### Which pressure gives Ta2NbRu3 (P4/mmm) the lattice parameter a I want

To find the pressure at which the lattice parameter a of Ta2NbRu3 (P4/mmm) comes to 3.03 Å, give or take 0.01 Å, I did a series of r2SCAN runs in VASP. The only settings available for runs are 0, 5, 10 and 20 GPa.

At 0 GPa the result is 3.07 Å. The result so far is too high. Since pressure usually shortens the lattice parameters, I moved to 5 GPa, which gives 3.05 Å. A straight line through the last two runs reaches the target at about 10.0 GPa. The nearest setting available is 10 GPa, which gives 3.03 Å. This meets the target of 3.03 Å within the tolerance, and I stopped after three runs.